The question is which biaxial strain in the (100) plane brings the volume per atom of RbBSe3 (P2_1/c) to 26.6 Å³, within 0.1 Å³. Calculations with PBEsol in GPAW 26.7.0 answer it. The available settings are -0.8, 0, +0.8 and +1.6 %. No others can be run.

At 0 %, the first result is 26.3 Å³.

The value so far is too low. It is known that stretching a crystal usually gives it more volume. This points to +1.6 %. The run there gave 26.9 Å³.

Fitting a straight line to the last two points puts the target at about +0.80 %. The run at +0.8 %, the nearest option, gives 26.6 Å³.

This matches the target within the tolerance. The search ends here.